We search 15 films that contain palladium for one whose surface energy equals 1.67 J/m² within 0.06 J/m². Each candidate in turn gets a calculation with PET-OMat-S in UPET.

Earlier calculations provide the following values of the mean nearest-neighbour distance for the candidates.

```
candidate        crystal structure    film  mean nearest-neighbour distance (Å)
PdPtSi(110)           half-Heusler   8.1 Å                                2.436
BaPd2As2(100)               I4/mmm   9.0 Å                                2.666
CuPdSn2(010)                  Pnnm   7.0 Å                                2.641
Mg4ZnPd(100)                  C2/m  15.2 Å                                2.767
Ni3Pd2(100)                   C2/m   3.7 Å                                2.494
Fe3Pd(111)              Cu3Au type   8.6 Å                                2.557
CoPdSi2(010)                P2_1/m   4.9 Å                                2.263
CoPd3(111)              Cu3Au type   4.5 Å                                2.581
PdTe(10-10)              NiAs type  14.4 Å                                2.781
TiPdGe(10-10)                P-62m  15.4 Å                                2.563
Pd2Pt4Ge3(010)                Amm2  11.5 Å                                2.512
PdPtSi2(100)                Pmn2_1   7.1 Å                                2.397
TiPdSi(110)           half-Heusler   6.2 Å                                2.477
NiPdTeSe(11-20)               P3m1   5.9 Å                                2.451
NaPd3(100)                  I4/mmm   3.9 Å                                2.691
```

Earlier results for films that contain palladium show that those with a larger mean nearest-neighbour distance mostly have a lower surface energy, and this guides the choice of the next candidate.

A first calculation for Pd2Pt4Ge3(010) yields 1.20 J/m². Since the value is too low, we choose PdPtSi(110), with a smaller mean nearest-neighbour distance of 2.436 Å. The calculation gives 1.20 J/m². Too low, so we pick a crystal with a smaller mean nearest-neighbour distance, namely CoPdSi2(010) at 2.263 Å. It yields 1.65 J/m². This crystal is therefore the one the search looks for.